# Pressure as a control on the volume per atom of Te (P3_121)

My aim in this section is to find the pressure at which Te (P3_121) attains a volume per atom of 28.5 Å³, to within 0.2 Å³. The calculations were done with vdW-DF-C09, using SIESTA. Calculations are available only at the following settings: 0, 1.5, 3, 4.5 and 6 GPa.

At 0 GPa, the starting point, the result is 32.3 Å³. The value so far is too high. Since pressure lowers the volume per atom, I move to 3 GPa, which gives 30.4 Å³.

A linear estimate from the last two results places the target near 6.0 GPa. I therefore ran at 6 GPa, the closest setting available, which gives 28.6 Å³. With this result inside the tolerance, no further runs are needed. The search took three runs.